Candidates among crystals of space group R32 with a prescribed Young's modulus

We sought, among 11 crystals of space group R32, one with a Young's modulus of 47.3 GPa, within 7.0 GPa. The Young's modulus was calculated for one candidate at a time, using rigid-ion Morse in LAMMPS 22 Jul 2025. For each candidate, the table below lists the volume per atom from earlier calculations.

| candidate | volume per atom (Å³) |
|---|---|
| Ca6Ti2ZnCoO12 | 12.139 |
| MnSnO3 | 12.001 |
| ScFeO3 | 10.737 |
| Ca6Ti2CoNiO12 | 12.152 |
| GeO2 | 20.267 |
| ZnSnO3 | 11.144 |
| CoSnO3 | 11.384 |
| ZnSiO3 | 8.954 |
| MgGeO3 | 9.792 |
| SiO2 | 16.185 |
| MgSiO3 | 9.104 |

Guided by earlier results for crystals of space group R32, candidates were chosen on the basis that a larger volume per atom mostly goes with a lower Young's modulus among them.

The first candidate, SiO2, gives a Young's modulus of 62.8 GPa.

With the value above the target, we turned to GeO2, whose volume per atom is larger at 20.267 Å³, giving 43.5 GPa.

With this result within the tolerance, the crystal meets the target of 47.3 GPa, and no further candidates were examined.